**The volume per atom at which Be (fcc) reaches the pressure I was after**

Using BLYP in VASP, I looked for the volume per atom at which the pressure of Be (fcc) equals 0.3 GPa to within 1.0 GPa. I could only run the calculations at 7.259, 7.574, 7.874 and 8.837 Å³, so the answer has to come from those settings.

I began with 7.574 Å³, which gives 5.3 GPa. So far the value was too high. It is well established that a smaller volume means a higher pressure, so the next setting to try was 8.837 Å³, and it gave −10.8 GPa.

The linear estimate from the last two runs is about 7.97 Å³. The nearest setting I can use is 7.874 Å³, which gives 0.2 GPa. This is within the tolerance, so the search is over.